Among 13 crystals of space group R-3m that contain germanium, one with a density of 8.5 g/cm³ (tolerance 0.3 g/cm³) is wanted. Candidates are calculated singly with PET-OMat-S in UPET.

The mean atomic mass is available for each candidate beforehand:

| candidate | mean atomic mass (u) |
|---|---|
| ZrTaGe2 | 104.4 |
| Ta2Nb2WGe5 | 109.5 |
| CoRuSi2Ge2 | 60.2 |
| Co3Ge2Se2 | 68.6 |
| Ge8Te4SeS3 | 79.2 |
| GePbCl4 | 70.3 |
| Si7Ge | 33.7 |
| GeC | 42.3 |
| GeSnO4 | 42.6 |
| Ag5Ge2 | 97.8 |
| Hf5GeN8 | 76.9 |
| FeCoRuGe | 72.1 |
| SiGe3 | 61.5 |

Earlier results for crystals of space group R-3m that contain germanium show that those with a higher mean atomic mass mostly have a higher density. This guides the choice of the next candidate. For SiGe3, the first candidate, the calculated density is 4.5 g/cm³. Too low. The next candidate, Ag5Ge2, has a higher mean atomic mass of 97.8 u and gives 8.6 g/cm³. This is within tolerance: Ag5Ge2 gives 8.6 g/cm³ for a target of 8.5 g/cm³, after two runs.